For Pd (fcc), the aim is a density of 12.364 g/cm³, within 0.020 g/cm³, and the pressure needed for it is sought through calculations with MEAM in LAMMPS. Runs could be performed at 0, 1.5, 3, 4.5 and 6 GPa and at no other settings.

Starting at 3 GPa, the value obtained is 12.195 g/cm³.
Here the value was too low, and pressure raises the density. The next setting chosen on that basis was 4.5 GPa, giving 12.279 g/cm³.
By a linear estimate from the last two runs, the target lies at about 6.0 GPa. At 6 GPa, the nearest setting available, the value is 12.361 g/cm³.
Since this is within the tolerance of the target value, the search was complete after three runs.

For reference, the following table gathers every run described above in the sequence in which it was made.

| pressure (GPa) | density (g/cm³) |
|---|---|
| 3 | 12.195 |
| 4.5 | 12.279 |
| 6 | 12.361 |